This search sought the biaxial strain in the (001) plane giving Al4B3P7 (Cm) a band gap of 1.62 eV, within 0.01 eV. All runs used HSE06@PBE with GPAW 26.7.0. Before these calculations, the structures were relaxed with PBE. Runs were possible only at -0.5, 0, +0.5 and +1 %.

The first run, at 0 %, gave 1.57 eV. The value was below the target. With a single run the direction was unknown, so a second run followed at +1 %, giving 1.65 eV.

A straight line through the last two runs reached the target at about +0.63 %. The nearest available setting, +0.5 %, gave 1.61 eV. The tolerance was met at this point, and the search for 1.62 eV was complete.